Locating a crystal with a given density among crystals that contain sulfur

The search is among 10 crystals that contain sulfur. The target is a density of 5.6 g/cm³, within 0.1 g/cm³. Calculations are made singly, with r2SCAN in VASP 6.6.1.

Known values of mean atomic mass are given for all candidates in the following table.

| candidate | structure | mean atomic mass (u) |
|---|---|---|
| Mg5Cd6HgTe6S6 | P31m | 81.44 |
| MgZnHg6Se2S6 | Cm | 102.72 |
| K4NbVAg2S8 | F222 | 48.28 |
| ZnCuS4 | P2_1/c | 42.86 |
| Zn4SeS3 | P-43m | 54.58 |
| AlGaTeS2 | Cc | 57.69 |
| Ta3CS2 | Amm2 | 103.16 |
| Cd5SeS4 | Imm2 | 76.93 |
| Rb2Y2S3O | Pm | 57.62 |
| Ge2Sn6Te2Se5S | Pm | 96.23 |

Earlier results for crystals that contain sulfur show that those with a higher mean atomic mass mostly have a higher density. This is used to guide the choice.

1. The first candidate is AlGaTeS2. Its density comes out as 3.7 g/cm³.
2. This is too low. So a crystal with a higher mean atomic mass is taken next: Cd5SeS4, with 76.93 u. It gives 4.9 g/cm³.
3. A linear estimate points to a mean atomic mass of about 88.15 u. Among the remaining crystals, Mg5Cd6HgTe6S6 is closest (81.44 u). For it, 4.6 g/cm³ is found.
4. The rule of thumb fails for Mg5Cd6HgTe6S6. Its result lies further from the target. The mean atomic mass alone is not enough. The search proceeds. As the value is too low, I went on to Ge2Sn6Te2Se5S, whose mean atomic mass of 96.23 u is higher. The calculation gives 5.6 g/cm³.

This crystal meets the requirement. The search is finished after four runs.